# Searching among crystals of space group I-42d for a wanted static permittivity

Our goal is a static permittivity of 6.36, within 0.20, and the candidates are 12 crystals of space group I-42d. Each is calculated separately with r2SCAN using the unnamed code.

The table below lists, for each candidate, the minimum direct gap obtained in earlier calculations.

| candidate | minimum direct gap (eV) |
|---|---|
| LiInS2 | 2.71 |
| Mg2SeS | 3.63 |
| LiAlS2 | 4.03 |
| AgGaS2 | 1.57 |
| LiYS2 | 3.54 |
| LiAlTe2 | 2.78 |
| LiGaS2 | 3.63 |
| LiAlSe2 | 3.54 |
| CuPN2 | 2.38 |
| LiInSe2 | 2.12 |
| LiBS2 | 2.82 |
| Ga2SiS | 1.87 |

Earlier results for crystals of space group I-42d show that those with a larger minimum direct gap mostly have a lower static permittivity. This trend guides the choice of which candidate to try next. Taking LiYS2 first, we obtain 7.03. That result is too high, so a crystal with a larger minimum direct gap comes next: Mg2SeS, whose minimum direct gap is 3.63 eV. It gives 6.50. The calculation for Mg2SeS gives 6.50, which meets the target of 6.36. In total, two runs were needed.